Screening of crystals that contain indium for a target effective electron mass

Among 11 crystals that contain indium, a crystal with an effective electron mass of 0.482 mₑ within 0.009 mₑ is sought. The effective electron mass is calculated for one candidate at a time, with mBJ in VASP 6.6.1. The geometries used here were obtained from an earlier relaxation with PBEsol.

Values of minimum direct gap from earlier calculations are available for all candidates. They are given below.

| candidate | structure | minimum direct gap (eV) |
|---|---|---|
| Al2GaInO6 | Cm | 4.8 |
| Al3InO6 | R-3 | 5.6 |
| K2GaInSe4 | I-42m | 3.1 |
| Mg3GaInO6 | R3m | 4.2 |
| ScInO3 | R32 | 5.0 |
| LiInS2 | P3m1 | 1.9 |
| ScGa2InO6 | R3 | 4.9 |
| ScAl2InO6 | R3 | 5.5 |
| Zn2Al3InSe8 | C2 | 2.7 |
| Y6ScInN8 | C2/m | 1.6 |
| Al2InF9 | P4/mmm | 8.9 |

A trend is known from earlier results for crystals that contain indium: a larger minimum direct gap mostly goes with a larger effective electron mass. It is applied here to guide the choice.

The effective electron mass of Zn2Al3InSe8, taken first, comes out as 0.269 mₑ. As the last value lies below the target, Al3InO6, with a larger minimum direct gap of 5.6 eV, follows. It yields 0.475 mₑ. This is the crystal that was looked for. The search is concluded after two runs.